The runs below search 14 crystals that contain lead for one with a band gap of 2.10 eV, within 0.09 eV. Candidates are taken in turn, and each is calculated with PBE in CP2K 2026.2.

Values of the volume per atom for all candidates, taken from earlier calculations, appear in the following table.

| candidate | volume per atom (Å³) |
|---|---|
| Li2SnPb (P4/mmm) | 22.32 |
| BaZrPb2O7 (Imma) | 15.33 |
| CdPb3Se4 (R-3m) | 28.56 |
| NbAlPb2O6 (Amm2) | 12.66 |
| SrZr2Nb2Pb2O12 (R-3m) | 14.51 |
| ScTaPb4 (F222) | 25.64 |
| HfSn2Pb3O9 (Cmmm) | 14.31 |
| Hf3Fe3GePb2 (P-6) | 18.50 |
| V4ZnPbC2 (P-6m2) | 13.49 |
| SrPbF4 (P4/mmm) | 17.50 |
| HfPbSO2 (P4/mmm) | 17.63 |
| Lu2Pb2O7 (Fd-3m) | 13.85 |
| SrPbO3 (Cmcm) | 15.40 |
| ZrAl2PbO6 (Imm2) | 10.95 |

For crystals that contain lead, earlier results show that the volume per atom and the band gap mostly move in opposite directions, with a larger volume per atom usually meaning a smaller band gap. This pattern guided which candidates were tried.

The first candidate is Hf3Fe3GePb2, which gives 0.00 eV. To bring the value up, the search turns to ZrAl2PbO6, which has a smaller volume per atom of 10.95 Å³. Its result is 2.36 eV. Drawing a straight line through the two most recent results places the target near a volume per atom of 11.78 Å³. The nearest remaining candidate is NbAlPb2O6 (12.66 Å³), which yields 2.13 eV. This crystal is the one that was looked for, and the search stopped here.